Matching a formation energy specification within crystals that contain lutetium

Using VASP with PBEsol, 12 crystals that contain lutetium are screened one at a time for a formation energy of -1.0741 eV/atom, within 0.1000 eV/atom. For guidance, the table gives the already known mean atomic mass of every candidate.

```
candidate          mean atomic mass (u)
Lu2Y3AlO9 (P31m)                  52.51
LuAl4In3O12 (R3)                  40.97
LuYSc2O6 (R3)                     44.98
La2LuYO6 (Pm)                     63.77
LuPtSn2 (P4/mmm)                 151.87
Li2LuBiS4 (C2/m)                  65.76
Cs3LaLu2S6 (C2/m)                 90.00
LuScSi2O7 (C2/m)                  35.28
LuYGa2O6 (Imm2)                   49.93
Lu4Sb3P (Pm-3m)                  137.02
Lu4O (Pm-3m)                     143.18
LuN (P6_3/mmc)                    94.49
```

Within crystals that contain lutetium, the mean atomic mass and the formation energy have tended to rise together: those with a higher mean atomic mass mostly have a higher formation energy. This informs the choice. Starting with Cs3LaLu2S6 gives a formation energy of -1.8764 eV/atom. With the result too low, the search moves to Lu4O, whose mean atomic mass is 143.18 u, a higher value. It yields -1.1071 eV/atom. This is the crystal the search was looking for, so it ends here.